# Finding the pressure at which ScB2 (P6/mmm) attains a chosen change in volume per atom

I sought the pressure at which the change in volume per atom of ScB2 (P6/mmm) reaches −2.61 % within 0.30 %, using PET-OMAD-S calculations in UPET. Calculations can be carried out only at the following settings: 5, 10, 15 and 20 GPa.

I started the search at 20 GPa, which gave −9.23 %. My first run, at an end of the range of settings, fell short of the target. With every remaining setting on one side of it, I continued with 15 GPa and obtained −7.36 %. A straight line through the last two runs reaches the target at about 2.3 GPa. The nearest available setting is 5 GPa, which gave −2.76 %. The result agrees with the target within the tolerance, and the search was complete after three runs.